Target: a lattice parameter a of 4.2869 Å for Ca (fcc), within 0.0600 Å. Variable: share of Ca replaced by Li. Method: PBEsol in Quantum ESPRESSO 7.5. Only the following settings are available: 0, 25, 75 and 100 %.

The search begins at 75 %, with a result of 4.7409 Å.

This is too high. One run does not show the direction. A second run at 100 % gives 4.3278 Å. The result is close enough to the target 4.2869 Å. No further run is needed.